Finding the biaxial strain in its plane that gives BiSbTeSe2 (single layer) the wanted band gap

We want the biaxial strain in its plane at which BiSbTeSe2 (single layer) has a band gap of 0.78 eV, within 0.01 eV. The calculations for this are done with LDA in CP2K. Only the settings 0, +0.75, +1.5 and +2.25 % can be used for the runs, so we have to pick from this list.

We start at 0 % and get 0.83 eV.

Here is what we know so far: the first run used the end of the range, and its value is too high. The remaining settings all lie on one side of it. Trying +1.5 % next, we get 0.72 eV.

A straight line through the last two runs reaches the target at about +0.68 %. The nearest setting available is +0.75 %, and it gives 0.78 eV.

Good, that lies within the tolerance of the target value. The search ends here.

Here are all the runs from this walkthrough, shown in the order we ran them.

```
strain (%),band gap (eV)
0,0.83
1.5,0.72
0.75,0.78
```